Using PET-OMAD-S in UPET, I searched for the pressure at which LiGaTe2 (I-42d) has a bulk modulus of 34 GPa, within 1 GPa. Calculations are possible at 0, 0.5, 1 and 2 GPa only, and at no other setting.

The first run, at 0 GPa, gives 28 GPa. My first run used a setting at one end of the range, and its value came out too low. That leaves only the settings on one side, so I ran 0.5 GPa next. It gives 31 GPa. The linear estimate from the last two runs is about 1.00 GPa. I used 1 GPa, the nearest setting available, and it gives 34 GPa. With this result the search is finished, after three runs in total.